The aim is to find, among 11 crystals that contain lithium, a crystal whose maximum atomic spin moment is 2.9 μB to within 0.2 μB. Candidates were calculated one after another using PBE in CP2K 2026.2. The table below gives, for each candidate, the volume per atom obtained in earlier calculations.

| candidate | volume per atom (Å³) |
|---|---|
| LiCrF4 (P2/m) | 11.4 |
| Li2MnSn (Heusler) | 17.3 |
| Li4MnF7 (F-43m) | 12.5 |
| LiRuF6 (R-3) | 14.0 |
| Li4MoO4 (I4/m) | 10.7 |
| Li4ReO4 (I4/m) | 10.1 |
| NaLiCr2F8 (Immm) | 12.5 |
| LiNiO2 (R-3m) | 8.6 |
| LiNiAsO4 (I-4) | 13.2 |
| Li4CoF7 (F-43m) | 12.5 |
| LiMnAsO4 (I-4) | 14.2 |

The selection is guided by earlier results for crystals that contain lithium: in these, a larger volume per atom mostly goes with a larger maximum atomic spin moment.

Starting with Li4CoF7, the result is 3.2 μB.

As the result exceeds the target, the search moves to a smaller volume per atom. The next candidate, LiCrF4 (11.4 Å³), yields 3.0 μB.

Since the value is within the tolerance, this crystal is identified as the one sought, and no further candidates need to be examined.